The question was which biaxial strain in the (10-10) plane brings the density of GaBO3 (R-3c) to 4.758 g/cm³, give or take 0.010 g/cm³. I answered it with PBEsol runs in the unnamed plane-wave code. We can only run it at 0, +1, +2 and +3 %.

I began with a run at 0 %. It came out at 4.962 g/cm³.

So far the value is too high. Since stretching a crystal usually lowers its density, the next setting should be +2 %. It gives 4.827 g/cm³.

A straight line through the last two runs reaches the target at about +3.0 %. The nearest available setting is +3 %. It gave 4.761 g/cm³.

This lies within the tolerance of the target. The search took three runs.